A series of rev-vdW-DF2 calculations in VASP was undertaken to establish the biaxial strain in the (0001) plane at which the minimum direct gap of PtS2 (CdI2 type) lies within 0.010 eV of 0.729 eV. Runs are possible at -3.6, -2.4, -1.2 and 0 % and at no other settings.

The initial run was made at 0 % and produced 0.659 eV.

The starting setting was the most extreme one available. Its value fell short of the target. Settings on the far side do not exist, so the search moved the other way. With −2.4 %, the value is 0.790 eV.

A straight line through the last two runs reaches the target at about −1.3 %. The nearest available setting is −1.2 %, which gave 0.724 eV.

This lies within the tolerance of the target, and the search is concluded after three runs.

The following table records each of these runs in the sequence in which it was performed.

| strain (%) | minimum direct gap (eV) |
|---|---|
| 0 | 0.659 |
| −2.4 | 0.790 |
| −1.2 | 0.724 |